Searching crystals that contain calcium for a crystal with a target density

I wanted to find which of 9 crystals that contain calcium has a density of 4.83 g/cm³, within 0.20 g/cm³, calculating the density for one candidate at a time with PBEsol in VASP 6.6.1.

Known mean atomic mass of the candidates:

| candidate | mean atomic mass (u) |
|---|---|
| Ca3Al (Fm-3m) | 36.8 |
| Ca2PBr (R-3m) | 47.8 |
| Ca2GaSi (Amm2) | 44.5 |
| Ca2ScTaO6 (Fm-3m) | 40.2 |
| CaMnSeS (R3m) | 51.5 |
| CaMnFeBi2 (I-4m2) | 113.8 |
| Ca3La (Cu3Au type) | 64.8 |
| Ca3Au8 (Im-3m) | 154.2 |
| SrCaGe (Pnma) | 66.8 |

Among crystals that contain calcium, earlier results indicate that a higher mean atomic mass usually comes with a higher density. This tells me which candidate to try.

Starting candidate: Ca2PBr, result 3.02 g/cm³. Since the value falls short of the target, I took SrCaGe, whose mean atomic mass is higher at 66.8 u. The result was 3.74 g/cm³. To bring the value up, I picked CaMnFeBi2, with a higher mean atomic mass (113.8 u), and got 8.51 g/cm³. I stopped after three runs without finding the crystal. Given the search rule and my results, its mean atomic mass should lie between 66.8 u and 113.8 u, and every untried candidate falls outside that range. The best I reached was 3.74 g/cm³ for SrCaGe.